Target volume per atom in crystals of space group P-4m2

Goal: find, among 11 crystals of space group P-4m2, a crystal whose volume per atom is within 0.600 Å³ of 20.261 Å³. The volume per atom of each candidate is calculated separately with r2SCAN+rVV10 in VASP. The mean atomic mass of each candidate is known in advance:

```
candidate  mean atomic mass (u)
GaAlN2                    31.18
Al2AsP                    39.96
TiSiC2                    24.99
Zr3HfSe8                  90.33
Si3Ge                     39.22
AlInAs2                   72.91
Hg2TeS                   140.21
Hf3NbO8                   63.03
Zr3HfO8                   48.35
Zr3HfS8                   59.05
Ga2SbP                    73.05
```

For crystals of space group P-4m2, earlier results indicate that the volume per atom is mostly larger where the mean atomic mass is higher. The choice of candidates follows this trend.

The first candidate is Al2AsP, with a volume per atom of 21.518 Å³.

Since the value is above the target, the next candidate has a lower mean atomic mass: GaAlN2 at 31.18 u, giving 10.860 Å³.

A linear estimate from the last two results points to a mean atomic mass near 38.92 u. The closest remaining candidate is Si3Ge, at 39.22 u, with 20.639 Å³.

This value matches the target of 20.261 Å³ within the tolerance, so the search ends with this crystal.